### Selecting from crystals of three elements by formation energy

The target is a formation energy of -0.438 eV/atom, within 0.090 eV/atom, among 12 crystals of three elements. Each candidate is calculated separately with WC in SIESTA. The table lists the known mean atomic mass of every candidate.

<table>
<tr><th>candidate</th><th>structure</th><th>mean atomic mass (u)</th></tr>
<tr><td>Ta3VO10</td><td>Amm2</td><td>54</td></tr>
<tr><td>Na4LiF5</td><td>R-3m</td><td>19</td></tr>
<tr><td>GaAlP2</td><td>Pmc2_1</td><td>40</td></tr>
<tr><td>Zr2InC</td><td>P6_3/mmc</td><td>77</td></tr>
<tr><td>SnC2O6</td><td>C2</td><td>27</td></tr>
<tr><td>Zr2RuN3</td><td>P-3m1</td><td>54</td></tr>
<tr><td>YAlPt</td><td>P-62m</td><td>104</td></tr>
<tr><td>Lu2In3Sn3</td><td>Pmm2</td><td>131</td></tr>
<tr><td>InTl2Cl3</td><td>Cmmm</td><td>105</td></tr>
<tr><td>TaNb3N4</td><td>Pmm2</td><td>64</td></tr>
<tr><td>InAgSn2</td><td>P-3m1</td><td>115</td></tr>
<tr><td>ScAuSn</td><td>half-Heusler</td><td>120</td></tr>
</table>

The choice is guided by earlier results for crystals of three elements: where the mean atomic mass is higher, the formation energy is mostly higher as well. For Na4LiF5, the first candidate, the formation energy is -2.824 eV/atom. That is too low, so a crystal with a higher mean atomic mass comes next: ScAuSn, with 120 u. It gives -0.779 eV/atom. Too low. Moving to a higher mean atomic mass, the next candidate is Lu2In3Sn3 (131 u), which yields -0.389 eV/atom. This is the crystal that was looked for, and the search ends.